Let's find which thickness of a film with (110) faces brings the ionisation energy of BP (zinc blende) to 5.78 eV, within 0.01 eV. The calculations use PBEsol in ABINIT 10.8.3. One thing to keep in mind: the structures were relaxed beforehand with a different method, PBE. We can only run the calculation at a fixed set of settings, namely 6.4, 11.3, 16.1 and 20.9 Å.

So first we try 16.1 Å. That gives 5.50 eV.

We're below the target, and from one run we can't see which way to go. The next run, at 6.4 Å, gives 5.78 eV.

At 6.4 Å, with 5.78 eV, we're within the tolerance, and we can stop after two runs.